Which of the crystals of space group R3m has the wanted Fermi velocity

Using WC in FLEUR MaX-R8.1, we calculate the Fermi velocity of 12 crystals of space group R3m one by one until one reaches 3.122 ×10⁵ m/s, within 0.070 ×10⁵ m/s. The crystal structures were relaxed beforehand with PBEsol, a different method from the one used for the values here.

Each candidate's mean atomic mass is known from the start and appears in the following table.

```
candidate,mean atomic mass (u)
NiAgPI,81
HfMoSiN,79
MnFeSO,40
Co2NiCu,60
WMoN,98
RuSnAs2,92
NiAgPCl,58
FeNi2Pd,70
NiAgPBr,69
TiMoN2,43
TiCrSiC,35
MoSiC2,37
```

Earlier data on crystals of space group R3m show a tendency that helps here. Those with a higher mean atomic mass mostly also have a higher Fermi velocity, and the next candidate is chosen accordingly.

First calculated is FeNi2Pd, and the result is 2.680 ×10⁵ m/s. That is too low, so the next candidate has a higher mean atomic mass: NiAgPI, with 81 u. It gives 3.371 ×10⁵ m/s. The last two points, on a straight line, reach the target at a mean atomic mass near 77 u. The nearest candidate still untried is HfMoSiN (79 u), which gives 3.106 ×10⁵ m/s. With this result the search is complete, and this is the crystal that was looked for.